The aim here is to find the biaxial strain in the (100) plane at which the strain normal to the plane of KSbO3 (Pnma) reaches 1.328 %, within 0.100 %. The calculations use PBEsol in VASP 6.6.1. Calculations were possible only at -2.4, -1.2, +1.2 and +2.4 %.

We start at +2.4 %, which gives -1.199 %. The value so far is too low. Since a crystal that is stretched in a plane usually gets thinner across it, the next setting should lie on the side that corrects this, so we try -1.2 %, which gives 0.623 %. A straight line through the last two runs reaches the target at about -2.6 %. The nearest available setting is -2.4 %, which gives 1.266 %. That is close enough to the target of 1.328 %, and the search stops after three runs.